**Finding the pressure that gives Y2ScAlO6 (P-6m2) a chosen density**

For Y2ScAlO6 (P-6m2), the density should reach 4.744 g/cm³, within 0.008 g/cm³. The pressure needed is found with PBEsol in VASP 6.6.1. Calculations are available only at 0, 1.5, 3 and 6 GPa.

The search starts at 0 GPa, which gives 4.586 g/cm³.
The value so far is too low. Since pressure raises the density, the next setting is 1.5 GPa, which gives 4.626 g/cm³.
Through the last two results, a straight line meets the target at about 5.9 GPa, so the next run is at 6 GPa. It gives 4.739 g/cm³.
That is close enough to 4.744 g/cm³. The search needed three runs in all.